Selecting among crystals of space group P2/m that contain tellurium by density of states near the Fermi level

Goal: a density of states near the Fermi level of 0.737 states/eV per atom, within 0.020 states/eV per atom, among 9 crystals of space group P2/m that contain tellurium. Candidates are run singly with PBE in VASP. The candidates and their volumes per atom, from earlier calculations:

| candidate | volume per atom (Å³) |
|---|---|
| Sc4Te3O3 | 19.28 |
| OsMoTe2Se2 | 22.22 |
| Li2ScTaTe4 | 24.34 |
| Cd4Te2SeS | 25.44 |
| NbMoTe2Se2 | 26.17 |
| Co3PtTe4 | 18.87 |
| Co3CuTe4 | 18.50 |
| Co3NiTe4 | 17.81 |
| NbPtTe2Se2 | 26.76 |

In earlier results for crystals of space group P2/m that contain tellurium, the volume per atom and the density of states near the Fermi level mostly move in opposite directions. A candidate with a larger volume per atom is therefore expected to have a lower density of states near the Fermi level.

The first candidate is Co3NiTe4, with a density of states near the Fermi level of 0.917 states/eV per atom. To bring the value down, OsMoTe2Se2 (volume per atom 22.22 Å³, so larger) is tried: 0.542 states/eV per atom. From a straight line through the last two points, the target lies at a volume per atom of roughly 19.93 Å³. Sc4Te3O3, with 19.28 Å³, comes closest and gives 0.494 states/eV per atom. The rule of thumb fails for Sc4Te3O3: its result is further from the target. Factors besides volume per atom play a part. To raise the value, Co3CuTe4 (volume per atom 18.50 Å³, so smaller) is tried: 0.747 states/eV per atom. With this result inside the tolerance, this crystal is the answer. The search ends.